Search over biaxial strain in the (001) plane for a specified density of AlInO3 (Cm)

At what biaxial strain in the (001) plane does AlInO3 (Cm) have a density of 5.92 g/cm³, within 0.01 g/cm³? This is determined by calculation, using PBEsol in GPAW. For this study, calculations are possible at -3, -2, -1 and 0 % and at no other setting.

At 0 % the result is 5.65 g/cm³. With the current result too low, the search moves to -1 %, because stretching a crystal usually lowers its density. The new value is 5.74 g/cm³. On a linear estimate the target lies at roughly -3.0 %, so the next run was at -3 %. It gives 5.92 g/cm³. This is within tolerance of the target, so the search ends after three runs.

All calculations referred to above are set out below in the order performed.

\begin{tabular}{lr}
\hline
strain (\%) & density (g/cm³) \\
\hline
0 & 5.65 \\
-1 & 5.74 \\
-3 & 5.92 \\
\hline
\end{tabular}